# Among crystals of space group C2/c: a crystal with a target band gap

Here, 13 crystals of space group C2/c are candidates. One of them should have a band gap of 1.131 eV, within 0.200 eV. The candidates are calculated one by one with PBEsol, using Quantum ESPRESSO. Before these calculations, the structures had been relaxed with PBE. The table below gives the known mean atomic mass of every candidate.

```
candidate  mean atomic mass (u)
MgRuO3                       35
TiSiGe                       50
ZnGeO3                       37
Ca3Al2N4                     26
KFeTe2                       88
Zr3HfO8                      48
Ca3Sc2N4                     30
InAuO3                       72
YNbO4                        41
ZrTa2C3                      82
TaNbAg2O6                    59
SiO2                         20
Hg2As3I                     125
```

For crystals of space group C2/c, earlier results indicate that a higher mean atomic mass mostly goes with a smaller band gap. The candidates are chosen with this in mind. The search begins with ZrTa2C3. It gives 0.000 eV. Too low a value is found. Next comes TaNbAg2O6, whose mean atomic mass is lower, at 59 u. The result is 2.123 eV. The target is placed at a mean atomic mass of about 70 u by a straight line. The nearest candidate left is InAuO3, with 72 u. It gives 1.096 eV. With this crystal, the search is complete after three runs.